The density of Al2NiAg (R3m) is to be brought to 6.32 g/cm³, with a tolerance of 0.02 g/cm³, by varying the biaxial strain in the (0001) plane. All values are obtained from PBE calculations in Quantum ESPRESSO. The settings at which a calculation may be performed are restricted to -3, -1.5, 0, +1.5 and +3 %.

The search is begun at +1.5 %, where 5.95 g/cm³ is found. The next setting is fixed by the observation that stretching a crystal usually lowers its density. As the present value is too low, the run is made at 0 %. It gives 6.07 g/cm³.

A straight line through the last two runs reaches the target at about -3.1 %. The nearest available setting is -3 %, which gives 6.32 g/cm³. The result agrees with the target within the tolerance, so the search is stopped after three runs.